Which of 13 crystals that contain zinc has a formation energy of -1.57 eV/atom, within 0.07 eV/atom? We calculate the formation energy for one candidate at a time, using PBE in VASP. Earlier calculations provide a useful starting point. The table lists the volume per atom of every candidate.

| candidate | volume per atom (Å³) |
|---|---|
| ZnCd2HgSe2S2 (P3m1) | 26.58 |
| Li8MnZnSi3 (R3c) | 14.56 |
| ScZn5 (P6/mmm) | 16.25 |
| MgZnFeNi (Pmm2) | 13.57 |
| ScZnTlO4 (R3m) | 13.68 |
| Zn5CdO6 (P31m) | 13.09 |
| ZnCdGeO4 (Pmma) | 12.24 |
| Zn2SeS (Pmc2_1) | 21.86 |
| Zn2BeTeS2 (Imm2) | 20.99 |
| Mg3ZnO4 (Imma) | 9.74 |
| ZnNiSn2 (P-3m1) | 19.75 |
| Mg2Zn2TeSe3 (Cm) | 26.80 |
| ZnTl2Cl4 (P2_1) | 32.28 |

Among crystals that contain zinc, a larger volume per atom has mostly gone with a higher formation energy in earlier results. This helps us decide which candidate to try.

We start the search with Li8MnZnSi3 and obtain -0.22 eV/atom. Too high. To bring the value down, we move to a smaller volume per atom. The next candidate is Mg3ZnO4 with 9.74 Å³, and it gives -2.37 eV/atom. Following the straight line through the last two results leads to a volume per atom near 11.53 Å³. The best match left is ZnCdGeO4, at 12.24 Å³. Its value is -1.35 eV/atom. The search ends here without a match. Judging by the results so far and the rule that guided the search, the wanted crystal should have a volume per atom between 9.74 Å³ and 12.24 Å³. None of the untried candidates falls in that range. The closest result came from ZnCdGeO4, at -1.35 eV/atom.